# Selection by maximum zone-centre phonon frequency without LO shift within a set of crystals of space group P6/mmm

This search covers 10 crystals of space group P6/mmm. The target is a maximum zone-centre phonon frequency without LO shift of 250.74 cm⁻¹, within 10.00 cm⁻¹. PBEsol calculations in Quantum ESPRESSO are run for one candidate at a time. The following table gives the mean atomic mass of all candidates. These values were available before the search.

```
candidate  mean atomic mass (u)
SrPd5                     103.3
TaGa2                     106.8
Hg                        200.6
Ti                         47.9
NbC2                       39.0
YB2                        36.8
InAg                      111.3
NaZn2                      51.2
LaCu2                      88.7
InNi                       86.8
```

Earlier results indicate a rule for crystals of space group P6/mmm. Those with a higher mean atomic mass mostly show a lower maximum zone-centre phonon frequency without LO shift. The search relies on this rule.

The first candidate is TaGa2. Its maximum zone-centre phonon frequency without LO shift comes out as 213.10 cm⁻¹. The value is below the target. The next candidate needs a lower mean atomic mass. LaCu2 has 88.7 u and gives 193.38 cm⁻¹. Against the trend, LaCu2 gives a result further from the target. The search goes on, with mean atomic mass as a guide but not a rule. Since the value is too low, InNi is calculated next for its lower mean atomic mass of 86.8 u. The result is 246.16 cm⁻¹. This matches the target of 250.74 cm⁻¹ within the tolerance. It is the crystal that was sought.